Our question is which of 14 crystals that contain cadmium has a minimum direct gap equal to 3.81 eV, within a tolerance of 0.10 eV. We answer it by calculating one candidate at a time, with HSE06@PBE in GPAW. It should be mentioned that the crystal structures were taken from an earlier relaxation with PBEsol. Before we begin, we collect the known values of mean atomic mass for all candidates in a table.

\begin{tabular}{lrr}
\hline
candidate & structure & mean atomic mass (u) \\
\hline
Mg3Cd5O8 & Pm & 47.7 \\
Mg2ZnCdO4 & C2/m & 36.3 \\
CdS & wurtzite & 72.2 \\
Na3Li3CdBr8 & C2/m & 56.1 \\
Zn5CdTe5Se & P3m1 & 96.4 \\
CdTe2 & Pa-3 & 122.5 \\
Cd4Si2GeSnN8 & P1 & 50.6 \\
MgCdSe2 & R3m & 73.7 \\
CdPbS2 & Cm & 95.9 \\
Cd2SiGeO6 & R3 & 42.2 \\
ZnIn4CdSe8 & C2 & 90.6 \\
CdTe & P6\_222 & 120.0 \\
CdPbSeS & P3m1 & 107.7 \\
BaCd2P2 & P-3m1 & 84.8 \\
\hline
\end{tabular}

Within crystals that contain cadmium, earlier results show that the minimum direct gap is mostly smaller when the mean atomic mass is higher. This observation guides the choice that follows.

To begin with, we calculate CdTe2 and find a minimum direct gap of 1.11 eV.

Because this is too low, the next run is for Cd4Si2GeSnN8, a crystal with a lower mean atomic mass (50.6 u). It yields 2.26 eV.

The result falls short of the target. Following the rule of thumb, we move to a lower mean atomic mass and calculate Cd2SiGeO6, whose mean atomic mass is 42.2 u. The result is 3.76 eV.

Since the value lies within the tolerance, this is the crystal we set out to find. In total the search required three runs.